## Crystals that contain aluminium and the search for a wanted volume per atom

We look among 16 crystals that contain aluminium for one whose volume per atom equals 26.881 Å³ to within 0.700 Å³. Each candidate in turn receives a PBEsol calculation in VASP.

The following table lists the mean atomic mass of each candidate, which is known beforehand.

```
candidate,structure,mean atomic mass (u)
Sc4Al3GaN8,Pm,27.66
Al3GaTe4,I422,82.63
KNaAl2Ge2,P4mm,43.55
Al8Co3Pt5,Pmmm,85.50
LaScAlInO6,I-4,42.17
ScAl2Ga3N6,P3m1,32.68
Al3Ga3As2P4,Pmm2,46.99
AlIn5P6,Pmm2,65.58
Cr6AlGa,Pm-3,51.09
LaAl2Cu3O6,C2/m,39.96
TaAl2Rh,P4/mmm,84.46
Al4CdCo,Pmma,46.55
AlGa5As2P4,Cm,54.11
LiAl7,P-6m2,24.48
AlGaB4N6,Pm,18.67
Al2BiAs,R3m,84.47
```

Within crystals that contain aluminium, a crystal with a higher mean atomic mass mostly also has a larger volume per atom, according to earlier results. The choice of the next candidate rests on this.

For AlGa5As2P4, our first candidate, the calculation yields 20.956 Å³. Too low a value calls for a higher mean atomic mass. With 82.63 u, Al3GaTe4 fits, and its calculation yields 26.424 Å³. The result meets the target of 26.881 Å³, so this crystal is the one sought.